This search looked for a crystal among 12 crystals of space group I4/mmm that contain nickel with a maximum atomic spin moment of 2.97 μB, within 0.09 μB. The maximum atomic spin moment was computed one candidate at a time, with PBE in FLEUR MaX-R8.1. Earlier calculations had given the density of states near the Fermi level for each candidate, as shown in the following table.

```
candidate  DOS within 0.2 eV of the Fermi level (states/eV per atom)
MnFe3Ni4                                                       0.931
Ni3Cu                                                          1.256
Fe2Ni5Ir                                                       0.859
FeNi3                                                          1.014
Fe2Ni                                                          0.808
Ni3Pd2                                                         1.560
Fe4Ni                                                          1.042
InCo2Ni                                                        1.357
Co3Ni2Pt2                                                      1.278
GdNi2Ge2                                                       0.741
Fe2Ni3                                                         1.002
FeNi2                                                          0.818
```

Earlier results for crystals of space group I4/mmm that contain nickel showed that those with a higher density of states near the Fermi level mostly had a smaller maximum atomic spin moment, and this was used to guide the choice of candidates.

First, Fe2Ni3 was calculated, giving a maximum atomic spin moment of 2.84 μB. Since the result was below the target, I moved to a lower density of states near the Fermi level and took MnFe3Ni4 (0.931 states/eV per atom). This gave 2.94 μB. This matched the target of 2.97 μB, and the search was stopped.